We have 10 films with (10-10) faces and want one whose surface energy is 0.7 J/m², plus or minus 0.1 J/m². One candidate at a time, we calculate it with PET-MAD-S 1.6 in UPET. From earlier calculations, we already know the mean nearest-neighbour distance of each candidate:

```
candidate          crystal structure    film  mean nearest-neighbour distance (Å)
SrCaMg4(10-10)                P6_3mc  11.0 Å                                 3.28
CsCdBr3(10-10)              P6_3/mmc  13.2 Å                                 2.97
TaVC2(10-10)                    R-3m   4.4 Å                                 2.00
ZnSe(10-10)                 wurtzite  13.8 Å                                 2.41
Hf2TiC3(10-10)                 P-3m1  11.2 Å                                 2.15
Ga2InN3(10-10)                 P-3m1   5.3 Å                                 1.90
BaCu(10-10)                 P6_3/mmc   3.9 Å                                 2.68
AlGa3In2N6(10-10)               P31m   9.9 Å                                 1.93
Mg2ZnO3(10-10)                 P-3m1  10.4 Å                                 1.98
HfGaNi(10-10)                  P-62m  17.6 Å                                 2.53
```

Among films with (10-10) faces, a larger mean nearest-neighbour distance has mostly gone with a lower surface energy in earlier results, so we can use the mean nearest-neighbour distance as a guide.

Let's begin with AlGa3In2N6(10-10). Its surface energy is 1.6 J/m². We're over the target, so the next candidate should have a larger mean nearest-neighbour distance. Hf2TiC3(10-10) has 2.15 Å, and it comes out at 4.1 J/m². The rule of thumb doesn't hold for Hf2TiC3(10-10): the result got further from the target, so other things matter besides the mean nearest-neighbour distance. Since that's too high, we look for a larger mean nearest-neighbour distance. For SrCaMg4(10-10) the mean nearest-neighbour distance is 3.28 Å, and the result is 0.6 J/m². That meets the target of 0.7 J/m² within the tolerance, so this crystal is the answer. The search took three runs.